The question is which of 13 crystals that contain indium has a band gap of 0.657 eV, within 0.060 eV. I calculated the band gap with PBE in SIESTA, one candidate at a time. Before these calculations, the structures had been relaxed with PBEsol, which is another method. Known mean atomic mass for all candidates:

| candidate | structure | mean atomic mass (u) |
|---|---|---|
| Al5In3N8 | Cm | 37 |
| InMo4S8 | F-43m | 58 |
| Sc6InN7 | R-3m | 34 |
| Li6InAuS4 | R-3 | 40 |
| In2AsP | P3m1 | 84 |
| InAg2Sn | P2/m | 112 |
| VInO3 | Pnma | 43 |
| NaInTe2 | I4/mcm | 98 |
| Na2Li4InSb | R-3m | 39 |
| YSc3AlInP6 | Pmm2 | 46 |
| GaInSbAs | R3m | 95 |
| InB5N6 | Cm | 21 |
| Sc4Ga3InN8 | P2/m | 38 |

Among crystals that contain indium, the earlier data show mean atomic mass and band gap mostly moving in opposite directions: a higher mean atomic mass usually means a smaller band gap. The choice of candidates follows that.

YSc3AlInP6 comes first, at 0.000 eV. That's below the target. Next is InB5N6, whose mean atomic mass is lower at 21 u, and it gives 0.661 eV. This one meets the target of 0.657 eV, so the search ends here after two runs.